**Finding the pressure that gives BaTiO3 (P4mm) the maximum zone-centre phonon frequency without LO shift I want**

The aim is to locate the pressure for which the maximum zone-centre phonon frequency without LO shift of BaTiO3 (P4mm) comes to 492.0 cm⁻¹ within 1.0 cm⁻¹, using PET-OMAD-S in UPET. Runs are only possible at 0, 2, 4 and 8 GPa, so the answer has to come from one of those settings.

Starting at 2 GPa, the calculation yields 504.9 cm⁻¹. That is higher than wanted. To find out in which direction to move, a second run was done at 8 GPa, with the result 491.7 cm⁻¹. That falls within the tolerance, so no further runs are needed. Between the runs, an interpolation puts the exact value of 492.0 cm⁻¹ at roughly 7.86 GPa.